Task: find the strain along [100] under uniaxial stress at which CuO (P4_2/mmc) has a density of 6.13 g/cm³ (tolerance 0.01 g/cm³). Calculations are run with PBEsol in SIESTA 5.4.2. The available settings are limited to -2, -1, 0, +1 and +2 %.

A first run at 0 % gives 6.16 g/cm³. Result so far: too high. It is known that stretching a crystal usually lowers its density. Accordingly, +1 % was run next and gave 6.13 g/cm³. The result lies within the tolerance of the target, so the search was ended after two runs.